MgTe (wurtzite): finding the right biaxial strain in the (11-20) plane for a target volume per atom

This search looks for the biaxial strain in the (11-20) plane that brings the volume per atom of MgTe (wurtzite) to 34.547 Å³ (tolerance 0.070 Å³). Calculations use PET-MAD-S 1.6 in UPET. The available settings are limited to -2, -1, 0, +1 and +2 %, and the answer must be sought among these.

Starting point +1 %, result 34.162 Å³.

+2 % is the next setting to try, since the current value is too low and stretching a crystal usually gives it more volume. It comes out at 34.504 Å³. That matches 34.547 Å³ within the tolerance. Search finished.